### Finding the share of Si replaced by Pb at which HfNiSi (half-Heusler) reaches a target lattice parameter a

Find the share of Si replaced by Pb at which HfNiSi (half-Heusler) has a lattice parameter a of 6.116 Å, within 0.020 Å. The runs use SevenNet-0 in SevenNet. The available settings are limited to 0, 25, 50, 75 and 100 %.

A first run at 50 % yields 6.006 Å. The value is below the target, but one point gives no direction. A second run at 25 % gives 5.908 Å. A linear estimate gives about 78 %. The nearest setting that can be run is 75 %. It gives 6.106 Å. Close enough to 6.116 Å, within the tolerance. Done.